For AlCoO3 (R-3), the pressure giving a lattice parameter a of 4.7518 Å (within 0.0020 Å) is determined by PBEsol calculations in VASP 6.6.1. Calculations are available only at 0, 3, 6 and 9 GPa.

The run at 9 GPa comes first and gives 4.7380 Å. Because pressure usually shortens the lattice parameters, a value that is too low points to the next setting, 3 GPa. It gives 4.7691 Å.

A straight line through the two latest results meets the target near 6.3 GPa, so 6 GPa is run next. It gives 4.7531 Å. This is within tolerance of the target, 4.7518 Å, and the search ends after three runs.